Let us find the thickness of a film with (110) faces at which AgPS3 (C2/m) reaches a band gap of 1.42 eV, to within 0.01 eV. We try settings one at a time, calculating each with Quantum ESPRESSO at the PBE level. The available settings are limited to 5.7, 11.3, 17 and 22.6 Å.

At 11.3 Å, the first calculation gives 1.48 eV.

Since the result is too high and one point says nothing about the trend, we also try 5.7 Å. This gives 1.53 eV.

Since the last step took us further from the target, we go the other way to 17 Å. This gives 1.42 eV.

That is close enough to the target of 1.42 eV, and we can stop.